**Screening crystals with the rock-salt structure for a target Debye temperature**

The aim is to find which of 10 crystals with the rock-salt structure has a Debye temperature of 1138.2 K, within 30.0 K. The Debye temperature is calculated for one candidate at a time with PW91 in VASP. The mean nearest-neighbour distance of each candidate is known from earlier calculations and is listed below.

| candidate | mean nearest-neighbour distance (Å) |
|---|---|
| HfN | 2.27 |
| ZrN | 2.30 |
| VN | 2.06 |
| SiC | 2.03 |
| GeSe | 2.83 |
| AlN | 2.03 |
| NbN | 2.23 |
| InN | 2.35 |
| ScN | 2.26 |
| GeS | 2.72 |

The candidates are crystals with the rock-salt structure. For such crystals with the rock-salt structure, earlier results link a larger mean nearest-neighbour distance with a lower Debye temperature in most cases. The choice relies on this link.

The search starts with ZrN, which gives 658.0 K.

Since the value is below the target, a crystal with a smaller mean nearest-neighbour distance is chosen next. This is SiC (2.03 Å), which gives 1120.8 K.

With this result the target of 1138.2 K is met, and the search stops after two runs.